We look for the biaxial strain in the (001) plane at which AlInAsP (Pmm2) has a band gap of 2.292 eV (to within 0.006 eV), using PBE0 in PySCF 2.15.1. Structural relaxation was done separately, with PBE. Runs can be performed at -1.2, 0, +1.2 and +2.4 %, but not at any intermediate setting.

Starting at 0 %, we obtain 2.260 eV. The result falls short of the target, and with one point the direction is unclear. At +1.2 % we obtain 2.221 eV. The last two runs suggest, on a straight line, a setting of about -1.0 %. We use -1.2 % and get 2.291 eV. That result meets the target of 2.292 eV within the tolerance, and we stop after three runs.